Tuning the mean nearest-neighbour distance of NiSb2 (Pnnm) through the thickness of a film with (010) faces

The aim of this part of the work was to locate the thickness of a film with (010) faces for which the mean nearest-neighbour distance of NiSb2 (Pnnm) equals 2.498 Å within a tolerance of 0.001 Å. The calculations were carried out with r2SCAN in the unnamed code. Since runs are possible only at 6.3, 9.4, 12.5 and 15.7 Å, the answer is restricted to these values.

Starting at 12.5 Å, we obtain 2.508 Å. The result lies above the target. Because one run alone does not indicate the direction of change, we carried out a second calculation at 6.3 Å, which yields 2.496 Å. The results at 6.3 Å and 12.5 Å enclose the target, and a run at 9.4 Å, between these two, gives 2.498 Å. This value lies within the tolerance, so the search was complete after three runs.